The aim is to find, among 12 crystals of space group Pmmm, a crystal whose bulk modulus is 208.5 GPa to within 4.0 GPa. Each candidate is calculated in turn with SevenNet-0 using SevenNet.

Here are the values of volume per atom for the candidates, all from earlier calculations:

```
candidate    volume per atom (Å³)
Fe2CoNi4Pd                  11.71
Co2PdPt                     13.48
Fe2Ni5Pt                    11.63
Si2GeSnO8                    9.64
Mn2ZnAl4Ni                  13.45
Cu2AuPd6Sn3                 16.34
MnFeNi5Pt                   11.85
HfSiSn2O8                   11.51
TaNbO4                      12.12
Zr3GeO8                     12.51
MnCoNiPt                    12.49
BaSrZrTiO6                  13.89
```

Since earlier results for crystals of space group Pmmm show that a larger volume per atom mostly comes with a lower bulk modulus, that relation is used to decide which candidate to try.

Starting with Mn2ZnAl4Ni, the calculation gives 128.4 GPa.

As the result lies below the target, the search continues with HfSiSn2O8, where the volume per atom is smaller at 11.51 Å³, and obtains 209.8 GPa.

That matches the target of 208.5 GPa, and the search ends after two runs.